### Crystals that contain germanium with a target mean nearest-neighbour distance: a computational search

We search 13 crystals that contain germanium for a mean nearest-neighbour distance of 2.6976 Å, allowing a tolerance of 0.0400 Å. Each candidate is treated individually with CP2K at the LDA level. For every candidate, the mean atomic mass is available beforehand and is summarized in the table.

```json
[
  {"candidate": "SiGe2C3 (P3m1)", "mean atomic mass (u)": 35},
  {"candidate": "Si2GeSn (Pmm2)", "mean atomic mass (u)": 62},
  {"candidate": "GeSn3C6 (R3m)", "mean atomic mass (u)": 50},
  {"candidate": "Co3Ni5Si3Ge (Pm)", "mean atomic mass (u)": 52},
  {"candidate": "Si11Ge (P-4m2)", "mean atomic mass (u)": 32},
  {"candidate": "GeSb (rock salt)", "mean atomic mass (u)": 97},
  {"candidate": "Ge2SnTe2Se (P1)", "mean atomic mass (u)": 100},
  {"candidate": "Ge4SnSe5 (Cm)", "mean atomic mass (u)": 80},
  {"candidate": "Si11Ge (P3m1)", "mean atomic mass (u)": 32},
  {"candidate": "In2GeSb2Te7 (P3m1)", "mean atomic mass (u)": 120},
  {"candidate": "Ge2SiN4 (P2_1/m)", "mean atomic mass (u)": 33},
  {"candidate": "Zn2SiGeN4 (Pc)", "mean atomic mass (u)": 36},
  {"candidate": "Si5GeC2 (I-42m)", "mean atomic mass (u)": 30}
]
```

For crystals that contain germanium, prior data suggest that the mean atomic mass and the mean nearest-neighbour distance rise together: a higher mean atomic mass mostly coincides with a larger mean nearest-neighbour distance. This relation is used to guide the search.

The first candidate is Zn2SiGeN4, with a calculated mean nearest-neighbour distance of 1.8155 Å.

The value lies below the target. The next candidate, Ge2SnTe2Se, has a higher mean atomic mass of 100 u and gives 2.7156 Å.

Accordingly, this is the crystal in question, and the search ends here.